### Finding the right number of layers for a chosen ionisation energy in MoSe2 (P6_3/mmc)

We look for the number of layers that gives MoSe2 (P6_3/mmc) an ionisation energy of 5.452 eV, within 0.020 eV. Each run is an HSE06@PBE calculation in GPAW 26.7.0. These calculations start from structures that were already relaxed with PBE+D3(BJ). Runs were possible at a fixed set of settings only. These were 1, 2, 3 and 4 layers.

The first run is at 3 layers. It gives 5.102 eV.

The result is below the target. We need a second point to learn the direction. At 4 layers, we get 5.060 eV.

That step went the wrong way. So we try 2 layers, on the other side. It gives 5.216 eV.

We keep going the same way, to 1 layer. That gives 5.442 eV.

That is within the tolerance, and the search ends.